Finding the biaxial strain in the (001) plane that gives NbO2 (C2/m) a chosen volume per atom

We want the volume per atom of NbO2 (C2/m) to come to 13.87 Å³, give or take 0.02 Å³, by changing the biaxial strain in the (001) plane. Each run is a calculation with PBE in VASP. Only the following settings are available for runs: 0, +0.75, +1.5 and +2.25 %.

The first run, at 0 %, gives 13.73 Å³.

Here stretching a crystal usually gives it more volume. With the value so far too low, that places the next run at +1.5 %, and the result there is 14.00 Å³.

From a straight line through the last two points we estimate +0.78 %. The closest setting available is +0.75 %, giving 13.86 Å³.

This result is close enough to the target of 13.87 Å³, and we stop here after three runs.